### Search over pressure for a target minimum direct gap in AlIn2As2P (Cm)

Using VASP 6.6.1 with PBE, we look for the pressure at which the minimum direct gap of AlIn2As2P (Cm) comes to 0.79 eV, to within 0.03 eV. Runs are possible only at 0, 2, 4 and 8 GPa.

At 2 GPa, the first run gives 0.65 eV.

One point cannot show which way raises the value, so a second run is made at 4 GPa: 0.81 eV.

This falls within the tolerance, so the search for 0.79 eV ends with two runs.